Among crystals that contain zirconium, one crystal with the wanted formation energy

This search covers 12 crystals that contain zirconium. The target is a formation energy of -3.36 eV/atom, within 0.10 eV/atom, calculated with mBEEF in VASP 6.6.1 for one candidate at a time.

For each candidate, previous calculations provide the mean nearest-neighbour distance, as shown below.

| candidate | structure | mean nearest-neighbour distance (Å) |
|---|---|---|
| MgZr2O5 | Cmcm | 2.02 |
| Zr2HfTiN2 | Amm2 | 2.17 |
| SrZrO3 | I4/mcm | 2.20 |
| Zr2TaSi2 | P4/mbm | 2.57 |
| ZrNbWC3 | P3m1 | 2.22 |
| Zr2VC3 | P-3m1 | 2.24 |
| Sr2ZrRuO6 | I4/m | 2.13 |
| ZrHfRuN3 | P3m1 | 2.19 |
| ZrHf2VN4 | P3m1 | 2.20 |
| Zr2TiTaN2 | Amm2 | 2.14 |
| ZrRhAs | half-Heusler | 2.61 |
| ZrHfTiN3 | P3m1 | 2.19 |

The choice is guided by earlier results for crystals that contain zirconium: in these, a larger mean nearest-neighbour distance mostly accompanies a higher formation energy.

1. The search begins with ZrHf2VN4. Its formation energy is calculated as -1.52 eV/atom.
2. The value lies above the target. The next candidate has a smaller mean nearest-neighbour distance: MgZr2O5, at 2.02 Å, which gives -3.56 eV/atom.
3. A straight line through the last two results puts the target at a mean nearest-neighbour distance of about 2.04 Å. Of the candidates left, Sr2ZrRuO6 comes nearest (2.13 Å), and it gives -2.83 eV/atom.

The search ends here without a match. On the results so far and the rule guiding the search, the sought crystal should have a mean nearest-neighbour distance between 2.02 Å and 2.13 Å, but none of the untried candidates falls in that range. The nearest result was that of MgZr2O5, at -3.56 eV/atom.